# Finding a volume per atom match among crystals that contain rubidium

Target: volume per atom of 22.4 Å³, tolerance 0.3 Å³, among 11 crystals that contain rubidium. Volume per atom is computed per candidate, using PBE+U in VASP. Mean atomic mass is already known for all candidates:

\begin{tabular}{lrr}
\hline
candidate & structure & mean atomic mass (u) \\
\hline
RbGdMo2O8 & C2/c & 47 \\
Cs2Rb2Cr2O5 & C2/c & 56 \\
Rb2KFe2F7 & I4/mmm & 38 \\
RbK2Ni2O4 & Cmcm & 38 \\
RbTiCoF7 & Cmcm & 33 \\
Rb4MnGe2O7 & P-1 & 47 \\
RbNa7Fe2O6 & C2/m & 28 \\
Rb3YV2O8 & P-3m1 & 41 \\
Rb4Mn2NiO6 & C2/m & 47 \\
Rb2NaFe2F7 & I4/mmm & 37 \\
Cs3RbV2F12 & P-4m2 & 45 \\
\hline
\end{tabular}

Guide for the selection: in earlier results for crystals that contain rubidium, mean atomic masses and volumes per atom mostly rise together.

RbGdMo2O8 is run first and gives 14.2 Å³. The result is below target, so Cs2Rb2Cr2O5, with a higher mean atomic mass of 56 u, is next. It gives 22.5 Å³. That matches the target of 22.4 Å³, so this crystal is the answer. Search closed after two runs.